At which biaxial strain in the (001) plane does the density of Ni2Cu5 (C2/m) reach 8.979 g/cm³, within 0.010 g/cm³? We answer this with EAM calculations in LAMMPS. Runs can be performed at -3, -2, -1 and 0 %, but not at any intermediate setting.

A first run at 0 % gives 8.827 g/cm³.

Given that stretching a crystal usually lowers its density, we step from a result that is too low to -1 %. There we find 8.905 g/cm³.

The last two runs suggest, on a straight line, a setting of about -1.9 %. We use -2 % and get 8.984 g/cm³.

This is within the tolerance, so the search ends here after three runs.